### Finding the thickness of a film with (110) faces that gives Al2Pt (antifluorite) a chosen mean nearest-neighbour distance

Using PET-MAD-S 1.6 in UPET 0.3.1, we look for the thickness of a film with (110) faces at which Al2Pt (antifluorite) reaches a mean nearest-neighbour distance of 2.4342 Å, allowing a deviation of 0.0040 Å. Runs exist for 4.2, 8.4, 12.6 and 16.8 Å and for no other settings, so the question has to be answered on this grid.

The search begins at 16.8 Å, where the value is 2.5191 Å. Since the first run, made at the end of the range, gave a value that was too high, every setting that could lower it lies on the same side. We take 8.4 Å next and find 2.4818 Å.

That step was not large enough, although the direction was correct. At 4.2 Å, further along, the result is 2.4365 Å. This result is close enough to the target of 2.4342 Å, and the search stops after three runs.